Strain along [110] under uniaxial stress as a control on the mean nearest-neighbour distance of PbTiO3 (P4mm)

We ask at which strain along [110] under uniaxial stress the mean nearest-neighbour distance of PbTiO3 (P4mm) reaches 2.005 Å, within 0.001 Å, and answer with r2SCAN calculations in VASP. We treat the settings as a discrete list: -1.6, -0.8, 0, +0.8 and +1.6 %. A run at any value outside this list is not possible.

The first run, at -0.8 %, gives 1.990 Å. So far the result is too low. We know that stretching a crystal usually moves its atoms apart. This points us to 0 %, and the run there gives 1.994 Å. If we draw a straight line through the last two results, it hits the target near +2.20 %. At +1.6 %, the nearest setting, we obtain 2.005 Å. That value lies close enough to the target, 2.005 Å, and we stop after three runs.